Screening of crystals that contain aluminium for a target band gap

The search covers 15 crystals that contain aluminium, with the aim of finding a band gap of 2.05 eV (tolerance 0.10 eV). Candidates were calculated one after another with rSCAN in VASP. The structures used in these calculations had previously been relaxed with PBE. Each candidate is listed below with its mean atomic mass, which was available before the search.

```
candidate	structure	mean atomic mass (u)
Sc2AlGaB2N6	Cm	24.4
AlBiO3	R32	56.8
La2CrAlO6	R-3	45.3
AlIn4As5	R3m	86.1
AlGaAsN	R3m	46.4
Al4NiCu2Ru	Cmmm	49.3
Al8Ni2Cu4IrRu	Immm	55.0
AlIn4As4P	I4mm	81.7
ScAl2GaB2N6	Cm	22.9
Y2Al2SiGe	Amm2	55.4
CaZrAl2O6	P4/mmm	28.1
CaZrAl2O6	R32	28.1
SrHfAl2O6	P-3m1	41.6
AlB2N3	Cm	15.1
YScAl2In2N6	C2	41.8
```

Within crystals that contain aluminium, earlier results link a higher mean atomic mass to a smaller band gap in most cases. The candidates were chosen on this basis.

The search starts with SrHfAl2O6, which gives 3.15 eV.

This is above the target, so a crystal with a higher mean atomic mass was chosen next: Y2Al2SiGe, whose mean atomic mass is 55.4 u. It gives 0.00 eV.

The linear estimate from the last two results is a mean atomic mass of about 46.4 u. The closest remaining candidate is AlGaAsN, with 46.4 u, and it yields 0.00 eV.

The value lies below the target. YScAl2In2N6, whose mean atomic mass is lower at 41.8 u, was calculated next and gives 2.01 eV.

With this result within the tolerance, the search is complete. It required four runs.